**Finding the share of Ca replaced by Sr at which Ca3SbN (Pm-3m) reaches a target Young's modulus**

The task is to find the share of Ca replaced by Sr at which Ca3SbN (Pm-3m) has a Young's modulus of 101.0 GPa, to within 1.0 GPa. Calculations with PBEsol, performed in VASP 6.6.1, provide the answer. Calculations can be carried out only at the following settings: 0, 33.3, 66.7 and 100 %.

Starting at 66.7 %, the value comes out as 103.1 GPa. This lies above the target. A second run at 33.3 % is needed to establish the direction, and it gives 112.7 GPa. The value moved away from the target. The search therefore turns to 100 %, on the other side, which gives 97.3 GPa. No available setting meets the tolerance. The target of 101.0 GPa falls between the results for the neighbouring settings 66.7 % and 100 %, and the closest result is that of 66.7 %, namely 103.1 GPa. Linear interpolation between the two places the target at about 79 %.